Using VASP 6.6.1 and PBEsol, we look for the share of Sn replaced by Hf at which the calculated lattice parameter a of SnSeS (single layer) equals 3.7179 Å, allowing a deviation of 0.0050 Å. The set of possible settings is fixed: runs can be made at 0, 33.3, 66.7 and 100 %, but not at any other value.

At 66.7 %, where we start, the calculation gives 3.6722 Å. Because the result is too low and a single run says nothing about the direction, we add a run at 0 %. The result is 3.7274 Å. One of the runs at 0 % and 66.7 % is above the target and the other below, so we choose 33.3 % between them. The result is 3.7015 Å. No available setting meets the target of 3.7179 Å. It lies between the results for the neighbouring settings 0 % and 33.3 %, yet both miss it by more than the tolerance allows. Of these, 0 % comes closest with 3.7274 Å, while linear interpolation between them places the target at roughly 12 %.